For Al2GaInN4 (P3m1), we search for the strain along [1-100] under uniaxial stress that brings the transverse strain to -0.270 %. A result within 0.030 % counts as a match. The method is PBEsol, and the program is VASP. The runs are limited to -1, -0.5, +0.5 and +1 %.

At -1 %, the first run gives 0.256 %. The value so far is too high. We know that a crystal that is stretched in one direction usually shrinks across it. So the next run used +0.5 %. It gave -0.128 %.

A straight line through the last two runs reaches the target at about +1.05 %. The nearest setting we can use is +1 %. It gives -0.251 %. That is close enough to the target of -0.270 %. The search stops here.